**Which of the crystals that contain gallium has the wanted longitudinal speed of sound**

The task is to find, among 11 crystals that contain gallium, one with a longitudinal speed of sound of 8.57 km/s, within 0.20 km/s. Candidates are calculated one by one with PET-MAD-S 1.6 in UPET 0.3.1. We start from earlier calculations of the mean nearest-neighbour distance. The table gives it for every candidate.

\begin{tabular}{lrr}
\hline
candidate & structure & mean nearest-neighbour distance (Å) \\
\hline
ScAl3Ga2N6 & Cm & 1.909 \\
GaTe & rock salt & 2.931 \\
GaIn3As2N2 & Pmm2 & 2.263 \\
Ga7As6P & R3 & 2.424 \\
Ga3In3SbAs5 & Cm & 2.535 \\
Ga2Cu2TeS3 & C2 & 2.335 \\
Ga2In3N5 & Imm2 & 2.016 \\
AlGaIn2Bi2As2 & Pmm2 & 2.616 \\
Ga2B3N5 & Cm & 1.636 \\
Ga2InAu3C3 & P-62m & 2.076 \\
Ga6Sb3As2P & Pm & 2.481 \\
\hline
\end{tabular}

For crystals that contain gallium, mean nearest-neighbour distance and longitudinal speed of sound mostly move in opposite directions in earlier results. A larger mean nearest-neighbour distance thus points to a lower longitudinal speed of sound. This rule is limited to crystals that contain gallium.

The first candidate is AlGaIn2Bi2As2. Its longitudinal speed of sound comes out at 3.58 km/s. The value falls short. A smaller mean nearest-neighbour distance should help, so ScAl3Ga2N6 (1.909 Å) is next. It gives 8.63 km/s. This crystal meets the target. No further candidates are needed.